### Which of the crystals of space group I-4m2 that contain tellurium has the wanted electronic permittivity

Among 9 crystals of space group I-4m2 that contain tellurium, one with an electronic permittivity of 7.53 is wanted. Results within 0.10 count as a match. The electronic permittivity comes from PBEsol calculations in VASP, done for one candidate after another. The next table shows one value per candidate. It is the band gap, taken from earlier calculations.

| candidate | band gap (eV) |
|---|---|
| KLiCdTe2 | 1.34 |
| KLiZnTe2 | 1.51 |
| Mg3Te2Se | 2.09 |
| MgZn2Te3 | 1.45 |
| MgZn4Te5 | 1.35 |
| Mg3TeSe2 | 1.95 |
| La2TeSO | 1.57 |
| Mg2Zn2CdTe5 | 1.33 |
| Mg3Te2S | 2.02 |

Earlier results for crystals of space group I-4m2 that contain tellurium show a trend. Those with a larger band gap mostly have a lower electronic permittivity. We use this to guide the choice.

For the first run, I chose KLiCdTe2. Its calculated electronic permittivity is 6.33. This is too low. The next choice is Mg2Zn2CdTe5, which has a smaller band gap of 1.33 eV. Its result is 7.55. The result lies within the tolerance. This crystal is the answer, found after two runs.